**Finding the pressure that gives WPI (P-6m2) a chosen volume per atom**

Calculations with PBE+D3(BJ) in VASP 6.6.1 are used to answer one question: at which pressure does WPI (P-6m2) reach a volume per atom of 18.7 Å³, within 0.1 Å³? The choice is restricted. Runs are possible at 0, 2, 4 and 8 GPa, and not at values in between.

The first run, at 8 GPa, gives 18.1 Å³. Here the result is too low. Since pressure lowers the volume per atom, we can tell where to look rather than guess. The next run uses 2 GPa, and it yields 19.1 Å³. Drawing a straight line through the last two results, we expect the target near 4.4 GPa. We run at 4 GPa, the closest setting available, and obtain 18.7 Å³. We are now within the tolerance, and the search is complete.